The volume per atom of SiC (P3m1) as a function of strain along [11-20] under uniaxial stress

The aim is to find the strain along [11-20] under uniaxial stress that brings the volume per atom of SiC (P3m1) to 10.40 Å³ within 0.01 Å³, using PBEsol calculations performed in VASP. The available runs are restricted to the settings -1.6, -0.8, 0, +0.8 and +1.6 %.

The initial run is made at +1.6 % and gives 10.47 Å³. The last value was too high. Because stretching a crystal usually gives it more volume, the search continued at 0 %, where the value is 10.35 Å³.

A straight line through the last two runs reaches the target at about +0.67 %. The nearest available setting is +0.8 %, which gives 10.41 Å³. The value is within the tolerance of the target, so the search stops here, after three runs in total.